# LiLuRhSb (F-43m): adjusting the share of Li replaced by Na to reach a given band gap

In this exercise we ask at which share of Li replaced by Na the band gap of LiLuRhSb (F-43m) reaches 0.505 eV, within 0.040 eV. We answer the question with PBEsol calculations in VASP 6.6.1. Only 0, 33.3, 66.7 and 100 % are available as settings for the runs, and any answer must be chosen from among them.

As a starting point we take 0 %, and the result is 0.709 eV.

Since the first run already sat at an end of the range and came out too high, the search can only move the other way. 33.3 % gives 0.526 eV. This lies within the tolerance of the target, so the search ends here.